Which of 12 crystals that contain caesium has a volume per atom of 33.5 Å³, within 1.0 Å³? We calculate the volume per atom with PET-OMat-S in UPET 0.3.1, one candidate at a time.

We already have the mean atomic mass for all candidates. They are listed here.

| candidate | structure | mean atomic mass (u) |
|---|---|---|
| Cs2GePbBr6 | P4/mmm | 102.5 |
| Cs2CdPbBr2Cl4 | P4/mmm | 88.7 |
| Cs2BaHfS4 | P-3m1 | 88.7 |
| CsMn2P2 | I4/mmm | 60.9 |
| CsMgI3 | P6_3/mmc | 107.6 |
| Cs3Bi | Fm-3m | 151.9 |
| Cs2Sn2Br3Cl3 | P-4m2 | 84.9 |
| Cs4Sb3As2P | Cm | 107.8 |
| Cs4CdPb3Br12 | Im-3m | 111.2 |
| CsSnF3 | cubic perovskite | 61.7 |
| Cs3K2Cl5 | P4/mmm | 65.4 |
| Cs2Au2Br5Cl | Fmm2 | 109.5 |

In crystals that contain caesium, mean atomic mass and volume per atom mostly rise together: a higher mean atomic mass goes with a larger volume per atom. Earlier results show this, and we use it here. The first candidate is CsMgI3. Its volume per atom comes out at 43.6 Å³. Above the target. Next candidate: Cs2Sn2Br3Cl3, with a lower mean atomic mass of 84.9 u. Result: 38.6 Å³. A straight line through the last two results reaches the target at a mean atomic mass near 61.7 u. The closest candidate still left is CsSnF3 (61.7 u), which gives 22.2 Å³. Too low. We move to a higher mean atomic mass and pick Cs3K2Cl5, whose mean atomic mass is 65.4 u. This gives 33.7 Å³. The result is within the tolerance of the target. We have found the crystal.